Search over biaxial strain in the (001) plane for a set density in Si2N2O (Cmc2_1)

We want the biaxial strain in the (001) plane that brings the density of Si2N2O (Cmc2_1) to 2.910 g/cm³, give or take 0.010 g/cm³. Calculations with PBEsol, run in GPAW, are used to find it. Worth bearing in mind that runs are limited to -4.5, -3, -1.5 and 0 %.

Starting at 0 %, the result is 2.755 g/cm³. Current result too low. Physically, stretching a crystal usually lowers its density. That points towards −3 %, which returns 2.914 g/cm³. That is within the tolerance of the target, so the search stops here after two runs.